The aim is to find the biaxial strain in the (0001) plane at which Zr4TiN5 (R-3m) has a density of 7.059 g/cm³ to within 0.009 g/cm³, using PBEsol in VASP. Calculations can only be run at the following settings: -0.5, 0, +0.5 and +1 %.

A first calculation at -0.5 % yields 7.125 g/cm³. At this stage the value is too high. Given that stretching a crystal usually lowers its density, the next setting is 0 %, at 7.082 g/cm³. Drawing a straight line through the last two results suggests about +0.27 %. The nearest setting we can use is +0.5 %, giving 7.039 g/cm³. Neither 0 % nor +0.5 % gets within the tolerance of the target, although 7.059 g/cm³ lies between their results and the two settings are neighbours. The nearer is +0.5 %, giving 7.039 g/cm³. Interpolating linearly gives about +0.27 %.